Searching films with (100) faces for a given maximum atomic spin moment

Which of 8 films with (100) faces has a maximum atomic spin moment of 1.959 μB, within 0.020 μB? The maximum atomic spin moment is calculated for one candidate at a time, with PBE in SIESTA.

The mean nearest-neighbour distance of each candidate is known from earlier calculations and is listed below.

```
candidate       crystal structure                     film  mean nearest-neighbour distance (Å)
CoNi3PtRu(100)                  –  13 Å, Ru at the surface                                2.512
CoCu2(100)                 I4/mmm                    3.7 Å                                2.401
V2SO3(100)                      –    9 Å, S at the surface                                1.922
V2SeO3(100)                     –   9 Å, Se at the surface                                1.951
VO2(100)                 P4_2/mnm                    4.5 Å                                1.796
AlCoNi3Pt(100)                  –  13 Å, Al at the surface                                2.502
VPt3(100)                  I4/mmm                    5.8 Å                                2.702
AlCo2Ni(100)               I4/mmm                    3.6 Å                                2.393
```

For films with (100) faces, earlier results suggest that the mean nearest-neighbour distance and the maximum atomic spin moment tend to rise together. Candidates with a larger mean nearest-neighbour distance are therefore expected to have a larger maximum atomic spin moment.

Calculating VO2(100) first gives a maximum atomic spin moment of 1.047 μB. Since the value is too low, we turn to VPt3(100), with a larger mean nearest-neighbour distance of 2.702 Å. The result is 1.982 μB. Too high. A smaller mean nearest-neighbour distance should help, so CoNi3PtRu(100) (2.512 Å) comes next and yields 1.958 μB. That matches the target of 1.959 μB, so this is the crystal that was sought.